## Screening crystals that contain copper by band gap

We search 9 crystals that contain copper for a band gap of 2.353 eV within 0.050 eV, calculating each candidate separately with DD-RSH-CAM in VASP 6.6.1. Before these calculations, we relax all crystal structures with r2SCAN.

Each candidate comes with a known mean atomic mass, listed below.

```
candidate,structure,mean atomic mass (u)
Na2CuPS4,I-4,34
AlGaCu2Te4,I-4,92
GaCuTe2,I-42d,97
CuAg2PS4,I-4,55
Al3CuAs2Se2,P-4m2,57
Al3CuAs2S2,P-4m2,45
Al3CuAs2Te2,P-4m2,69
Mg2AlCuTe4,I-42m,81
AlCuTe2,I-42d,86
```

This trend holds for crystals that contain copper in earlier results: as the mean atomic mass gets higher, the band gap mostly gets smaller. It guides which candidate comes next.

For Al3CuAs2S2, the first candidate, the calculation yields 2.570 eV. Too high, so we choose CuAg2PS4, whose mean atomic mass is higher at 55 u. Its result is 2.753 eV. The result for CuAg2PS4 moves away from the target, against the rule of thumb, so the mean atomic mass is not all that counts. To bring the value down, the next candidate is Al3CuAs2Te2, with a higher mean atomic mass of 69 u. It gives 1.720 eV. The last two results, joined by a straight line, point to a mean atomic mass of about 60 u. Of the candidates left, Al3CuAs2Se2 lies closest with 57 u. It gives 2.325 eV. The result falls within the tolerance of the target, so this crystal is the one sought, found after four runs.